# Search over biaxial strain in the (001) plane for a target density in Na2AgBi3S6 (C2/m)

Which biaxial strain in the (001) plane gives Na2AgBi3S6 (C2/m) a density of 5.82 g/cm³, within 0.01 g/cm³? Runs with PET-MAD-S 1.6 in UPET are used to find it. Runs are available only at -1, -0.5, 0, +0.5 and +1 %.

At 0 %, the first run gives 5.75 g/cm³.

The last result was too low. The next setting was chosen on the side indicated by a known effect. That effect is that stretching a crystal usually lowers its density. With −1 %, the value is 5.81 g/cm³. This value lies close enough to the target of 5.82 g/cm³. The search is complete.